This page records a search for the strain along [001] under uniaxial stress that brings the minimum direct gap of GeSn2N4 (P2_1/m) to 0.257 eV (tolerance 0.005 eV), using AM05 as implemented in SIESTA 5.4.2. Runs can be carried out at -2, -1, 0, +1 and +2 % and at no other settings.

The value obtained at 0 %, the starting point, is 0.313 eV. A second run at -2 % is needed to find the direction, since the value so far is too high. It returns 0.352 eV.

Fitting a straight line to the two most recent points suggests about +2.9 %. The closest setting that can be used is +2 %, where the result is 0.255 eV. This agrees with the target of 0.257 eV within the tolerance, and the search ends after three runs.